To find the pressure that brings the mean nearest-neighbour distance of TiSnPb2O6 (Pmm2) to 2.0416 Å within 0.0006 Å, runs with PBEsol in VASP 6.6.1 are made at several settings. Runs could be performed at 0, 2, 4, 6 and 8 GPa and at no other settings.

The search begins at 0 GPa, which gives 2.0483 Å. Here the value was too high, and pressure usually brings the atoms closer together. The next setting chosen on that basis was 2 GPa, giving 2.0449 Å. Drawing a straight line through the last two results puts the target near 3.9 GPa, so the next run is at 4 GPa, the closest setting available. It gives 2.0417 Å. That result is within the tolerance, and no further runs were needed.